## Finding a target density among crystals that contain selenium

This section describes a search among 10 crystals that contain selenium for a density of 5.5 g/cm³, allowing 0.1 g/cm³. Candidates are calculated one at a time with r2SCAN in VASP 6.6.1.

The table below gives the mean atomic mass of each candidate, which is known beforehand.

<table>
<tr><th>candidate</th><th>structure</th><th>mean atomic mass (u)</th></tr>
<tr><td>CoCu2PbSe4</td><td>I-42m</td><td>88.6</td></tr>
<tr><td>InTlSe2</td><td>R3m</td><td>119.3</td></tr>
<tr><td>In2CuAgTe2Se2</td><td>C2</td><td>101.8</td></tr>
<tr><td>CuSe</td><td>Cmcm</td><td>71.3</td></tr>
<tr><td>MgCd2Se2S</td><td>P3m1</td><td>73.2</td></tr>
<tr><td>Fe2Se3O9</td><td>P6_3/m</td><td>35.2</td></tr>
<tr><td>Mg5SeS4</td><td>Cm</td><td>32.9</td></tr>
<tr><td>Sr3SeS2</td><td>P-3m1</td><td>67.7</td></tr>
<tr><td>SnSe2O6</td><td>Pa-3</td><td>41.4</td></tr>
<tr><td>In4TeSe2S</td><td>Fmm2</td><td>97.1</td></tr>
</table>

Among crystals that contain selenium, a higher mean atomic mass mostly goes with a higher density, as earlier results show. This tells us which candidates to try first.

The first candidate is Sr3SeS2. Its density is 3.9 g/cm³.

The result lies below the target, and we therefore turn to a crystal with a higher mean atomic mass: In2CuAgTe2Se2, whose mean atomic mass is 101.8 u. It gives 5.8 g/cm³.

A straight line through the last two results puts the target at a mean atomic mass of about 96.4 u. Of the candidates left, In4TeSe2S comes nearest, at 97.1 u, and it gives 5.5 g/cm³.

This crystal therefore meets the target of 5.5 g/cm³ within the tolerance, and the search ends after three runs.